Dependence of the mean nearest-neighbour distance of TaPt3 (Pmmn) on the biaxial strain in the (001) plane

Calculations with PBEsol, performed in VASP, are used to find the biaxial strain in the (001) plane at which TaPt3 (Pmmn) has a mean nearest-neighbour distance of 2.685 Å, allowing a deviation of 0.004 Å. Calculations are available only at the settings -3, -2, -1 and 0 %.

The first run, at 0 %, gives 2.766 Å. It is established that stretching a crystal usually moves its atoms apart. Since the value so far is too high, the search moved to -1 %, where the calculation gave 2.741 Å.

A straight line fitted to the previous two runs crosses the target at about -3.2 %. The next calculation uses the closest available setting, -3 %, and yields 2.683 Å. That result is within the tolerance, and the search is complete after three runs.